Nb3Si (Pm-3n): adjusting biaxial strain in the (111) plane to reach a given reflectance at 589 nm

The question is which biaxial strain in the (111) plane gives Nb3Si (Pm-3n) a reflectance at 589 nm of 58.37 %, allowing a deviation of 0.03 %. I answer it with VASP, at the vdW-DF2 level. The structures used here had been relaxed beforehand with r2SCAN, not with the method of the calculations themselves. The available settings are limited to -2.4, -1.2, 0, +1.2 and +2.4 %. No other settings can be run.

Beginning with 0 %, I get 58.46 %. That is too high, and one run does not show which way to go, so I make a second run at -2.4 %. It gives 58.38 %. The result falls inside the tolerance, and I stop the search at this point.